### Selecting among crystals that contain antimony by their volumes per atom

This search targets a volume per atom of 21.94 Å³ (within 0.40 Å³) among 14 crystals that contain antimony. I calculate candidates one by one with PBEsol in VASP.

Each candidate's mean atomic mass is known in advance, as listed in the following table.

```
candidate,structure,mean atomic mass (u)
Ga4InSb3As2,I-4m2,91
In4Ag3Sb,Pm,113
In5SbAs4,I-4m2,100
ZnSiSbAs,Pc,73
Ga2In3Sb3As2,Cm,100
AlGaSbAs,Cm,73
Ga2SbP3,Imm2,59
Y4Sb3P,Pm-3m,94
Na2NdBiSb,P4/nmm,104
Li2TlSb,Heusler,85
Ca2AlSbO6,Fm-3m,32
InCd2SbO2,I4/mmm,82
SrHfSb2Se2,P4mm,111
Ga7SbAs2P4,Cm,63
```

In earlier results for crystals that contain antimony, candidates with a higher mean atomic mass mostly showed a larger volume per atom. I choose the next candidate accordingly.

I start with Y4Sb3P, whose volume per atom comes out as 27.07 Å³. Too high. A crystal with a lower mean atomic mass comes next, namely ZnSiSbAs at 73 u, which gives 24.13 Å³. A straight line through the last two results puts the target at a mean atomic mass of about 57 u. Of the remaining candidates, Ga2SbP3 (59 u) comes closest and gives 21.33 Å³. From a linear estimate based on the last two results, I expect the target near a mean atomic mass of 62 u. The nearest remaining candidate is Ga7SbAs2P4, at 63 u, which yields 21.86 Å³. This crystal matches the target of 21.94 Å³ within the tolerance, so it is the one I was looking for. The search took four runs.